# Dependence of the lattice parameter b of Sn2Se6C (C222) on the pressure and choice of a working point

The question here is which pressure gives Sn2Se6C (C222) a lattice parameter b of 12.898 Å, to within 0.008 Å. Calculations with PET-OMat-S+D3(BJ), run in UPET 0.3.1, are used to answer it. We can perform runs at 0, 1.5, 3 and 4.5 GPa, but at no other settings.

Starting at 0 GPa, the result is 13.066 Å. The value so far is too high. Since pressure usually shortens the lattice parameters, the next run moves to 1.5 GPa, which gives 12.997 Å. The last two runs, joined by a straight line, point to roughly 3.7 GPa. The closest setting that can be used is 3 GPa, and it yields 12.939 Å. A straight line through the last two runs reaches the target at about 4.1 GPa. The nearest available setting is 4.5 GPa, which gives 12.899 Å. That is within the tolerance, and no further run is needed.